### Which of the crystals of space group P3m1 that contain phosphorus has the required density

Target: a density of 2.38 g/cm³, within 0.10 g/cm³. Candidates: 11 crystals of space group P3m1 that contain phosphorus. Method: PET-OMat-S in UPET, one crystal per run.

The candidates and their known mean atomic mass are listed below.

```
candidate    mean atomic mass (u)
ScAlP2                      33.47
Ga3AsP2                     57.67
B6Sb5P                      58.72
In3AsP2                     80.22
CoNiPBr                     57.13
Al6PN5                      21.91
Ga4In2As3P3                 68.85
Ga3SbAsP                    72.80
Al4In2As3P3                 54.60
Al2GaAsP2                   43.43
MgSiP2                      28.58
```

Among crystals of space group P3m1 that contain phosphorus, a higher mean atomic mass has mostly gone with a higher density in earlier results, and this guides which candidate to try next. Run 1: Ga3AsP2, giving 4.39 g/cm³. That is above the target, so the next candidate should have a lower mean atomic mass: MgSiP2, whose mean atomic mass is 28.58 u. It gives 2.20 g/cm³. The last two results, joined by a straight line, indicate a mean atomic mass of about 30.97 u. The next candidate is therefore ScAlP2, whose mean atomic mass of 33.47 u is closest, and the calculation gives 2.36 g/cm³. The calculation for ScAlP2 gives 2.36 g/cm³, which meets the target. We stop here after three runs.